At which biaxial strain in the (001) plane does the minimum direct gap of Ge (P4_32_12) come to 0.619 eV, within 0.006 eV? Runs with r2SCAN in VASP 6.6.1 were made to find out. The set of settings was fixed in advance at -0.5, 0, +0.5 and +1 %, so runs could be made at these values only.

A first run at 0 % gave 0.718 eV.

Too high so far. One run alone could not show the direction, and a second was made at +0.5 %, with 0.679 eV.

A linear estimate from the last two runs put the target at about +1.27 %. The run was made at +1 %, the nearest available, and gave 0.617 eV.

Target met: 0.617 eV at +1 %, after three runs.